The aim is to find, among 11 crystals that contain germanium, a crystal whose effective hole mass is 0.692 mₑ, to within 0.100 mₑ. Candidates are calculated one after the other using PBEsol in GPAW 26.7.0. The structures used here come from an earlier relaxation with r2SCAN.

Earlier calculations already give the band gap for every candidate, as listed here.

```
candidate             band gap (eV)
BaHgGeSe4 (Ama2)               1.27
ZnGeAsP (P-4)                  0.76
ZnGeAsP (I2_12_12_1)           0.75
Si3GeO8 (P3)                   5.06
Si5Ge7 (R3)                    0.30
GeTe (R3m)                     0.51
Na2GeS3 (Cmc2_1)               2.32
ZnGeP2 (I-42d)                 1.11
Mg2GeSn2O8 (C2/m)              1.62
Be2GeSnAs4 (I-4)               0.64
SiGe3O8 (C2)                   3.81
```

Among crystals that contain germanium, a larger band gap has mostly gone with a larger effective hole mass in earlier results. That is a useful guide for picking the next candidate.

The first candidate is ZnGeP2, and its effective hole mass comes out as 0.184 mₑ.

To bring the value up, a crystal with a larger band gap is needed. Mg2GeSn2O8, with a band gap of 1.62 eV, gives 6.376 mₑ.

A straight line through the last two results puts the target at a band gap of about 1.15 eV. Of the candidates left, BaHgGeSe4 comes nearest, at 1.27 eV, and gives 0.742 mₑ.

That is close enough to 0.692 mₑ, which makes this the crystal the search was after.